To find a band gap of 1.09 eV, within 0.06 eV, among 10 crystals that contain indium, we evaluate the candidates one at a time with LDA in SIESTA 5.4.2. Before these calculations, the crystal structures had been relaxed with PBEsol. The following table gives the known mean atomic mass of all candidates.

\begin{tabular}{lrr}
\hline
candidate & structure & mean atomic mass (u) \\
\hline
AlGaInN3 & P3m1 & 42.3 \\
In3NiCu & P3m1 & 93.3 \\
GaIn3As3P & Pm & 83.7 \\
Ga4InP5 & R3m & 54.9 \\
ScIn6BN8 & P-42m & 53.5 \\
Al2InAs3 & P3m1 & 65.6 \\
In3AsN2 & Imm2 & 74.6 \\
In2Si2O7 & C2/m & 36.2 \\
In2Ni3Se2 & R-3m & 80.5 \\
GaInO3 & C2/m & 46.5 \\
\hline
\end{tabular}

The search draws on a trend among crystals that contain indium: in earlier results, those with a higher mean atomic mass mostly show a smaller band gap.

A calculation for In2Si2O7, the first candidate, yields 2.72 eV. Too high, so we pick a crystal with a higher mean atomic mass. The choice is In3AsN2, at 74.6 u, which gives 0.00 eV. From the last two results, a linear estimate places the target at a mean atomic mass of about 59.2 u. We choose Ga4InP5, whose mean atomic mass of 54.9 u is nearest, and obtain 1.07 eV. This crystal fits the target of 1.09 eV, and the search concludes after three runs in total.